For Si (diamond), a volume per atom of 19.8 Å³ is targeted, with a tolerance of 0.1 Å³. The biaxial strain in the (111) plane is varied, and each setting is calculated with PBEsol in VASP. The calculations are available only at the following settings: -1.5, 0, +1.5 and +3 %.

A first calculation is made at 0 %. It yields 20.1 Å³. The last result was too high. The correction follows from the fact that stretching a crystal usually gives it more volume. The next run was made at −1.5 %. This gave 19.6 Å³. Between the neighbouring settings −1.5 % and 0 %, the result passes the target of 19.8 Å³. Neither of the two results is close enough to count. The closest is the one for −1.5 %, at 19.6 Å³. The target would be reached at about −0.9 % if the result varied linearly between them.